Target for SiO2 (P3_221): a volume per atom of 12.779 Å³, within 0.006 Å³. I change the strain along [0001] under uniaxial stress and calculate each setting with PET-OMat-S+D3(BJ) in UPET. My runs have to be done at one of 0, +0.5, +1 and +1.5 %.

First setting tried: 0 %. Result: 12.652 Å³. Result is too low. From physics, stretching a crystal usually gives it more volume. Next I ran +0.5 %, and it gave 12.692 Å³.

The linear estimate from the last two runs is about +1.59 %. I used +1.5 %, the closest setting, and got 12.779 Å³. Good enough: the result is within tolerance, and I made three runs in total.